For Co2CuBiO4 (C2/m), the goal is a mean nearest-neighbour distance of 1.903 Å within 0.003 Å, and LDA calculations in CP2K are used to find the pressure that achieves it. Runs were possible at 0, 5, 10, 15 and 20 GPa and at no other settings, which limits the question to these points.

The first run, at 0 GPa, gives 1.953 Å.
The value so far was too high. Because pressure usually brings the atoms closer together, the next run used 10 GPa, which gave 1.924 Å.
A straight line through the last two runs reaches the target at about 17.2 GPa. The nearest available setting is 15 GPa, which gives 1.913 Å.
Following a linear estimate of about 19.5 GPa from the last two runs, we take the closest available setting, 20 GPa, which gives 1.902 Å.
This lies within the tolerance, so the search ends here.